## Strain along [001] under uniaxial stress required for a given density of Ga2Te5 (I4/m)

Calculations with AM05 in VASP were used to establish at which strain along [001] under uniaxial stress the density of Ga2Te5 (I4/m) comes to 5.971 g/cm³, with a tolerance of 0.008 g/cm³. The runs are restricted to the settings -2.4, -1.2, 0, +1.2 and +2.4 %.

The first setting tested was 0 %, giving 5.900 g/cm³. It is known that stretching a crystal usually lowers its density. Because the current value is too low, −1.2 % was chosen next, and it yielded 5.944 g/cm³. A linear estimate from the last two results places the target near −1.9 %. The closest available setting is −2.4 %, which gave 5.974 g/cm³. The required value of 5.971 g/cm³ is reproduced within the tolerance. No further settings were tried.